Using PBE+D3(BJ) in VASP, I searched for the biaxial strain in the (100) plane at which AgSbCl4 (C2/m) has a mean nearest-neighbour distance of 2.683 Å, within 0.001 Å. Runs were only possible at 0, +1, +2 and +3 %, so the answer is limited to those points.

First try: 0 %, which gives 2.672 Å. The value so far is too low. Since stretching a crystal usually moves its atoms apart, the next setting to try is +1 %, which gave 2.676 Å. From a linear estimate through the last two runs, the target should be near +2.7 %. The closest available setting, +3 %, gives 2.683 Å. Close enough: the result is within tolerance, and three runs were needed in total.